Using MACE-MPA-0 in MACE, we looked for the share of Ti replaced by Hf at which the lattice parameter c of Ti3Co3SiGe2 (P-6) equals 3.7323 Å to within 0.0020 Å. Only the settings 0, 33.3, 66.7 and 100 % are available for runs, so the search is limited to these.

The first run, at 66.7 %, gives 3.7455 Å. Since the value is too high and one point alone gives no direction, we try 0 % next, which yields 3.7193 Å. A linear estimate based on the last two runs suggests about 33 %, so the next run is at 33.3 %, which comes out at 3.7331 Å. The result is within the tolerance, which completes the search after three runs.

The runs discussed so far are summarised below, from first to last.

| share replaced (%) | c (Å) |
|---|---|
| 66.7 | 3.7455 |
| 0 | 3.7193 |
| 33.3 | 3.7331 |